This memo describes a search for the biaxial strain in the (001) plane at which Co4NiSi10 (Immm) has a volume per atom of 12.541 Å³, with a tolerance of 0.020 Å³. The calculations use PBEsol in GPAW. Calculations are available only at the following settings: -1.6, -0.8, 0, +0.8 and +1.6 %.

The search begins at 0 %, which gives 12.642 Å³. At this stage the result is too high. It is known that stretching a crystal usually gives it more volume. The search therefore moves to −1.6 %, where the value is 12.405 Å³. Drawing a straight line through the two most recent results gives an estimate of about −0.68 %. At −0.8 %, the nearest setting available, the value is 12.528 Å³. This is within the tolerance of the target, and the search ends.